Finding a target minimum direct gap among crystals that contain nitrogen

This search goes through 13 crystals that contain nitrogen to find one with a minimum direct gap of 6.764 eV within 0.200 eV. Candidates are calculated one by one using PBEsol in GPAW 26.7.0. We did not relax the structures with the same method. They had already been relaxed with LDA.

Before starting, here is the mean atomic mass of every candidate, taken as known.

```
candidate   structure  mean atomic mass (u)
ScAlN2           R-3m                    25
H4NF           P6_3mc                     6
Si2N2O         Cmc2_1                    20
Ge2SiN4        P2_1/m                    33
AlGa2In3N6       P31m                    50
Sc5InN6         P-3m1                    35
Sc2InN3         P-3m1                    41
Y6ScInN8         C2/m                    50
InAlN2            R3m                    42
YScInN3          Imm2                    48
ScInN2           R-3m                    47
AgNO3            R-3c                    34
GaAlN2            R3m                    31
```

Among crystals that contain nitrogen, a higher mean atomic mass mostly goes with a smaller minimum direct gap, according to earlier results. That helps us decide which candidate to try.

We start with AgNO3, which gives 1.561 eV. Too low. We pick H4NF, whose mean atomic mass is lower at 6 u, and obtain 6.865 eV. This is the one we were looking for, found after two runs.